The task is to find which of 9 crystals that contain fluorine has a band gap of 9.602 eV, within 0.100 eV. The band gap is calculated with PBE0@PBE in GPAW 26.7.0, one candidate at a time. A word on the structures: they were relaxed with r2SCAN before the calculations reported here.

The mean atomic mass is already known for all candidates. It is listed in the following table.

| candidate | structure | mean atomic mass (u) |
|---|---|---|
| TaO2F | P4/mmm | 58 |
| TlAsF6 | R-3 | 49 |
| BeF2 | P3_121 | 16 |
| Cs2SiF6 | Fm-3m | 45 |
| Rb2KInF6 | Fm-3m | 44 |
| YOF | R-3m | 41 |
| NaSbF6 | Fm-3m | 32 |
| CaF2 | Pmc2_1 | 26 |
| SrBrF | P4/nmm | 62 |

For crystals that contain fluorine, previous results indicate that the mean atomic mass and the band gap tend to move in opposite directions, those with a higher mean atomic mass mostly having a smaller band gap. We use this to pick candidates. We begin with Rb2KInF6 and obtain 8.304 eV. This is too low, so the next candidate should have a lower mean atomic mass: NaSbF6, with a mean atomic mass of 32 u. It gives 8.501 eV. Since the value is too low, the next candidate is CaF2, with a lower mean atomic mass of 26 u. Its result is 9.571 eV. The result meets the target of 9.602 eV within the tolerance, and this crystal is the one sought.